Finding the shear strain between [110] and [001] that gives BaCaTi2O6 (P4/mmm) the wanted band gap

What we want is the shear strain between [110] and [001] at which BaCaTi2O6 (P4/mmm) has a band gap of 2.17 eV, give or take 0.01 eV. To find it, we run r2SCAN calculations in VASP. These calculations start from structures relaxed earlier with another method, namely PBEsol. The runs available to us cover 0, +2.25, +4.5 and +6.75 %, and nothing in between.

First we try 0 %, which gives 2.25 eV. Look at where we started: an end of the range, and the value was already too high. Only one direction is left, so we go to +2.25 %, which gives 2.21 eV.

A linear estimate from the last two runs points to about +4.5 %. Taking the nearest available setting, +4.5 %, we get 2.17 eV. So we are within the tolerance of the target and can stop here.